We look for the biaxial strain in the (0001) plane that gives AlB2 (P6/mmm) a mean nearest-neighbour distance of 1.8803 Å, within 0.0030 Å. Each run is a PBEsol calculation in Quantum ESPRESSO 7.5. Runs were possible at a fixed set of settings only. These were -4.5, -3, -1.5 and 0 %.

A first calculation at 0 % gives 1.9485 Å. The search tries -3 % next and gets 1.9039 Å. The reason for this choice is simple. The value was too high, and stretching a crystal usually moves its atoms apart. A linear estimate puts the target at roughly -4.6 %. We try -4.5 %, the nearest setting, and get 1.8815 Å. That is within the tolerance, and the search ends.